The question is at which biaxial strain in the (001) plane the volume per atom of Sn6Te3Se2S (C2/m) reaches 28.28 Å³, within 0.03 Å³. We answer it with PET-OMAD-S calculations in UPET 0.3.1. Keep in mind that calculations are possible at -1, 0, +1 and +2 % and at no other settings.

The starting point is 0 %, with a result of 28.08 Å³.

Known from physics: stretching a crystal usually gives it more volume. With the current value too low, the search moves to +1 % and obtains 28.28 Å³.

This lies within the tolerance around the target of 28.28 Å³, so the search ends after two runs.